**Locating the share of As replaced by Sb that yields a desired longitudinal speed of sound for Al5As4P (Imm2)**

At which share of As replaced by Sb does the longitudinal speed of sound of Al5As4P (Imm2) reach 5.2 km/s, within 0.1 km/s? We answer this with PET-OMat-S calculations in UPET 0.3.1. No setting other than 25, 50, 75 and 100 % can be sampled.

The first run, at 50 %, gives 5.5 km/s. The value is too high. To learn which way to move, a second run at 75 % is made, giving 5.2 km/s. No further adjustment is required, as this result meets the tolerance.